**Dependence of the uniaxial stress of Si4GeSnN8 (Pm) on strain along [100] under uniaxial stress**

The aim is to find the strain along [100] under uniaxial stress at which the uniaxial stress of Si4GeSnN8 (Pm) reaches 4.53 GPa, within 0.40 GPa. This is determined by calculations with GFN1-xTB in tblite. The setting can take only the values -2.4, -1.2, +1.2 and +2.4 %, and no others are available for calculation.

The first run, at +1.2 %, gives 2.18 GPa. At this stage the result was too low. It is known that more stretching needs more tensile stress. Accordingly, the search moved to +2.4 %, where the calculated value was 4.36 GPa. This satisfies the tolerance. In total the search comprised two runs.